## Determination of the biaxial strain in the (001) plane at which NaLiFe2P2 (P4mm) attains a target strain normal to the plane

For NaLiFe2P2 (P4mm), the biaxial strain in the (001) plane giving a strain normal to the plane of -0.533 %, with a tolerance of 0.100 %, was searched for. The calculations were carried out at the PBEsol level using VASP. No runs can be carried out except at -1, -0.5, +0.5 and +1 %.

At +1 %, a value of -1.102 % was obtained in the first run. So far the result is too low. It is known that a crystal that is stretched in a plane usually gets thinner across it. Accordingly, +0.5 % is chosen as the next setting, and -0.558 % is obtained. The target of -0.533 % is thus met within the tolerance, and the search is ended after two runs.